# Screening films that contain antimony for a chosen ionisation energy

The search covers 11 films that contain antimony, looking for an ionisation energy of 4.31 eV within 0.10 eV, and each candidate is calculated individually with LDA in CP2K. The crystal structures were relaxed beforehand with r2SCAN. The candidates and their band gaps, as obtained in earlier calculations, are as follows:

```
candidate         crystal structure    film  band gap (eV)
BSbO4(110)                 I4_1/amd   4.4 Å           1.43
NaCdSb(010)                    Pnma   7.1 Å           0.39
InSb(10-10)                wurtzite  15.9 Å           0.29
Al4SbAs3(010)                    Cm  10.3 Å           0.74
Al3Ga2Sb5(11-20)                R3m   8.7 Å           0.72
NaSbO3(11-20)                   R-3  10.7 Å           1.97
In5Sb2As3(100)                I-4m2   6.7 Å           0.16
Na3SbS4(001)                  I-43m   7.1 Å           2.03
In3SbAs2(100)                 I-4m2   4.4 Å           1.02
CaZn2Sb2(10-11)               P-3m1  10.2 Å           0.33
CdSiSbN(11-20)                 P3m1   9.8 Å           0.73
```

For films that contain antimony, earlier results show that the ionisation energy is mostly higher where the band gap is larger, so the search follows that trend. For the first candidate, CaZn2Sb2(10-11), the calculated ionisation energy is 4.20 eV. The result is too low, so a crystal whose band gap is larger comes next. That is NaCdSb(010) (0.39 eV), which gives 4.35 eV. Since this meets the target value 4.31 eV, the search is finished.